Search of crystals of space group P1 for a wanted volume per atom

Here the task is to pick, out of 11 crystals of space group P1, one whose volume per atom is 27.0 Å³, within 1.0 Å³. Each candidate is run separately with PBE in the unnamed plane-wave code.

Already known for every crystal is the mean atomic mass, given in the table below.

```
candidate,mean atomic mass (u)
TiH5,8.8
K,39.1
Sc2NbV6Al3N12,30.7
Ga3CuAg5AuSn2,103.9
Al2Ga2TlB5Sb10,83.5
As,74.9
BN,12.4
TaSi2,79.0
Ga6In3BP10,54.2
AgSn2SeI3,115.0
Zn2Ga3Si3N8,33.5
```

Among crystals of space group P1, a higher mean atomic mass mostly goes with a larger volume per atom, at least in earlier results. That is a useful guide here.

First up is BN, which gives 7.5 Å³. With the last result too low, Ga6In3BP10 follows (mean atomic mass 54.2 u, which is higher), and it gives 21.3 Å³. Drawing a straight line through the last two points, the target sits near a mean atomic mass of 71.5 u. The closest remaining candidate is As at 74.9 u, which gives 27.1 Å³. Done: As gives 27.1 Å³, close enough to 27.0 Å³, after three runs.